Which shear strain between [001] and [010] gives GeO2 (Pbcn) the wanted mean nearest-neighbour distance

Using the unnamed code with PBEsol, we vary the shear strain between [001] and [010] for GeO2 (Pbcn) until its mean nearest-neighbour distance comes to 1.8692 Å, within 0.0006 Å. Runs are possible only at 0, +1.8, +3.6 and +5.4 %, so the answer is limited to these settings.

A first run at 0 % yields 1.8759 Å.

Run one was made at the edge of the available settings. Its value was too high, which leaves settings on one side only. Setting +1.8 % comes next and gives 1.8730 Å.

A straight line through the last two runs reaches the target at about +4.2 %. The nearest available setting is +3.6 %, which gives 1.8688 Å.

That meets the target of 1.8692 Å within the tolerance. The search ends after three runs.